Using the unnamed code and PBE+D3(BJ), we sought the pressure at which the lattice parameter a of WMoS4 (Pmma) comes to 11.84 Å, with a tolerance of 0.02 Å. The possible settings are 0, 1, 2, 3 and 4 GPa, and no others.

The run at 1 GPa comes first and gives 11.96 Å.

So far the result is too high, and pressure usually shortens the lattice parameters. The search therefore moves to 3 GPa, with 11.74 Å.

A linear estimate from the last two runs puts the target at about 2.1 GPa, so we run the closest setting, 2 GPa, and get 11.84 Å.

The result is within tolerance, which ends the search after three runs.

In order of execution, the runs were as follows.

| pressure (GPa) | a (Å) |
|---|---|
| 1 | 11.96 |
| 3 | 11.74 |
| 2 | 11.84 |